Target: a strain normal to the plane of 1.714 % for YB3O6 (Ibam), with a tolerance of 0.200 %. The setting to vary is the biaxial strain in the (100) plane, and the calculations use r2SCAN in VASP. We can only run the calculations at -2.4, -1.2, +1.2 and +2.4 %.

First setting: +1.2 %. Result: -0.799 %. The value so far is too low. Since a crystal that is stretched in a plane usually gets thinner across it, we move to -1.2 %, which gives 0.832 %.

Following a straight line through the two latest results, the target should lie near -2.5 %. The run at -2.4 %, the nearest setting, gives 1.699 %. The value lies within the tolerance of the target, so no further runs are needed.